The question here is which of 12 films that contain cobalt has a net spin moment per atom of 0.878 μB, within 0.050 μB. We calculate the net spin moment per atom one candidate at a time with PBE in GPAW 26.7.0. Each candidate's density of states near the Fermi level is already known from earlier calculations, and the table collects them:

| candidate | crystal structure | film | DOS within 0.2 eV of the Fermi level (states/eV per atom) |
|---|---|---|---|
| CoCu2(0001) | – | 13 Å, Cu at the surface | 0.9 |
| Co2Rh(10-10) | CdI2 type | 9.0 Å | 1.3 |
| CaCo2As2(101) | I4/mmm | 11.2 Å | 0.7 |
| CoNiPd(11-20) | P3m1 | 6.6 Å | 1.2 |
| Al2CoNi(100) | I4/mmm | 8.1 Å | 0.6 |
| CoAg(11-20) | R-3m | 8.1 Å | 1.1 |
| CoAu(110) | P4/mmm | 3.9 Å | 1.2 |
| CoNi3B2(110) | Fmm2 | 3.6 Å | 0.9 |
| Al3CoNi2(010) | Cmmm | 6.1 Å | 0.5 |
| Fe2Co(110) | Cmme | 4.6 Å | 1.0 |
| Ta2CoMo(110) | Heusler | 6.7 Å | 1.0 |
| Co3Ir2(001) | Immm | 12.9 Å | 1.4 |

To choose the next candidate, we lean on earlier results for films that contain cobalt, which show that those with a higher density of states near the Fermi level mostly have a larger net spin moment per atom.

We start with Ta2CoMo(110), and its net spin moment per atom comes out as 0.074 μB. As the result falls short of the target, Co2Rh(10-10), with a higher density of states near the Fermi level of 1.3 states/eV per atom, is calculated next and gives 1.386 μB. The result exceeds the target, so a lower density of states near the Fermi level is needed. CoAg(11-20) has 1.1 states/eV per atom and gives 0.871 μB. This is the crystal we were looking for, so the search ends here.